The question addressed here is what biaxial strain in the (110) plane gives Al2Ga3InN6 (P-4m2) a mean nearest-neighbour distance of 1.9445 Å, to within 0.0007 Å. Each step is a calculation with PET-OMat-S, carried out in UPET 0.3.1. The available settings are limited to -2.25, -1.5, -0.75 and 0 %.

Run 1 is at 0 % and gives 1.9590 Å.

It is known that stretching a crystal usually moves its atoms apart. As the value at this point was too high, -1.5 % was chosen next and returned 1.9494 Å.

From a linear estimate the target should lie at roughly -2.27 %. The run is made at -2.25 %, the closest available setting, and returns 1.9446 Å.

The value is accepted, being within the tolerance, and the search ends.